Among 12 crystals that contain indium, the one with an effective electron mass of 0.29 mₑ, within 0.02 mₑ, is sought. The effective electron mass is calculated for one candidate at a time, with PBEsol in the unnamed plane-wave code. Earlier work provides band gap for each candidate, as listed in the following table.

```
candidate,structure,band gap (eV)
In2TeS,Pmn2_1,0.555
BaHfIn2O6,P4/mmm,1.001
La2AlInO6,R-3,4.147
BaInIO2,Cmcm,2.462
YIn2Cu3O6,C2/m,1.095
GaInN2,Pmn2_1,0.299
BaInBO3F2,P-62c,3.740
AlGaInBP4,Pm,0.543
In2Te5,I4/m,0.750
LiInSeS,I2_12_12_1,1.870
AlInBN3,P3m1,1.048
GaIn2AsP2,Cm,0.390
```

Earlier results for crystals that contain indium show that those with a larger band gap mostly have a larger effective electron mass. This is used to guide the choice.

The search begins with In2TeS. It gives 0.18 mₑ. The result is too low. A larger band gap is therefore sought. YIn2Cu3O6 is chosen (1.095 eV), and it gives 0.62 mₑ. From a straight line through the last two results, about 0.690 eV is expected for the band gap. In2Te5 is nearest among those left, with 0.750 eV. It gives 0.30 mₑ. This crystal meets the requirement. The search is finished after three runs.